Here the uniaxial stress of SrC2 (I4/mmm) should come out at 1.88 GPa, within 0.20 GPa. The unknown is the strain along [110] under uniaxial stress. We search for it with PBEsol runs in Quantum ESPRESSO. Bear in mind that the runs are limited to -2, -1, +1 and +2 %.

We start at +1 %. The result is 0.92 GPa. The result so far is too low. Physics gives a guide here: more stretching needs more tensile stress. Following it, we choose +2 % and obtain 1.74 GPa. The result falls within the tolerance. No further runs are needed.